For 11 crystals of three elements, the effective hole mass is computed one by one with LAK using VASP 6.6.1, until a value of 0.578 mₑ within 0.040 mₑ is found. The crystal structures were relaxed beforehand with rev-vdW-DF2. Values of the band gap are available for all candidates from earlier calculations. They are set out in the following table.

| candidate | band gap (eV) |
|---|---|
| WMoO6 (Pmc2_1) | 1.8 |
| TiPtS4 (P2/m) | 0.8 |
| MgSn3O4 (P4mm) | 1.4 |
| GePbO2 (P4mm) | 1.4 |
| AlB5N6 (Cm) | 3.3 |
| ZnSn3O4 (P4mm) | 1.3 |
| MgGeO2 (P4mm) | 1.9 |
| B5SbN6 (Cm) | 3.1 |
| WMo3S8 (P-6m2) | 1.0 |
| ZrSn2Se6 (C2/m) | 0.5 |
| Ge3SnS4 (Pm) | 1.3 |

In earlier results for crystals of three elements, the band gap and the effective hole mass mostly rise together: a larger band gap is accompanied by a larger effective hole mass. The choice of candidates follows this trend.

The first candidate is B5SbN6, and its effective hole mass comes out as 1.219 mₑ. As the value lies above the target, MgGeO2 is selected, having a smaller band gap of 1.9 eV. It gives 1.614 mₑ. The result for MgGeO2 moved away from the target, contrary to the rule of thumb, so the band gap is evidently not the only factor. The search is continued. Since the result is too high, a smaller band gap is required. The candidate ZrSn2Se6 (0.5 eV) gives 0.361 mₑ. A straight line through the last two results puts the target at a band gap of about 0.7 eV. Of the candidates left, TiPtS4 comes nearest, at 0.8 eV. It gives 0.600 mₑ. The target, 0.578 mₑ, is met by this crystal, which is therefore the one sought.